Goal: among 11 phosphorus-doped crystals, one with a maximum gap near the Fermi level of 1.2 eV, within 0.1 eV. The maximum gap near the Fermi level is calculated per candidate with r2SCAN in GPAW.

The table below lists the distance to the site's neighbours of each candidate from earlier calculations.

<table>
<tr><th>candidate</th><th>crystal structure</th><th>defect</th><th>mean distance to neighbours (Å)</th></tr>
<tr><td>GaAlN2</td><td>R3m</td><td>P-doped, cell of 28 atoms</td><td>2.22</td></tr>
<tr><td>Al4SbAs3</td><td>P-43m</td><td>P-doped, cell of 32 atoms</td><td>2.39</td></tr>
<tr><td>ZnO</td><td>zinc blende</td><td>P-doped, cell of 32 atoms</td><td>2.25</td></tr>
<tr><td>TiSn3S8</td><td>R-3m</td><td>P-doped, cell of 24 atoms</td><td>2.59</td></tr>
<tr><td>C</td><td>diamond</td><td>P-doped, cell of 32 atoms</td><td>1.72</td></tr>
<tr><td>ZrSn3S8</td><td>R-3m</td><td>P-doped, cell of 24 atoms</td><td>2.57</td></tr>
<tr><td>Zn5CdS6</td><td>P3m1</td><td>P-doped, cell of 36 atoms</td><td>2.35</td></tr>
<tr><td>Si2GeC</td><td>I-42d</td><td>P-doped, cell of 32 atoms</td><td>2.33</td></tr>
<tr><td>Si7Ge</td><td>P-43m</td><td>P-doped, cell of 32 atoms</td><td>2.34</td></tr>
<tr><td>CdTe</td><td>wurtzite</td><td>P-doped, cell of 36 atoms</td><td>2.51</td></tr>
<tr><td>Mg2Si</td><td>antifluorite</td><td>P-doped, cell of 24 atoms</td><td>2.78</td></tr>
</table>

Earlier results for phosphorus-doped crystals suggest a rule. Those with a larger distance to the site's neighbours mostly show a smaller maximum gap near the Fermi level, and this steers the choice.

1. Starting with P-doped ZrSn3S8, we get 0.5 eV.
2. Since the value is below the target, the next choice is P-doped Al4SbAs3, whose distance to the site's neighbours is smaller at 2.39 Å. The result is 1.4 eV.
3. The last two results, joined by a straight line, point to a distance to the site's neighbours near 2.43 Å. Running P-doped CdTe, whose distance to the site's neighbours of 2.51 Å is the nearest among those left, gives 1.2 eV.

With this result the target of 1.2 eV is met, and the search among the crystals is complete.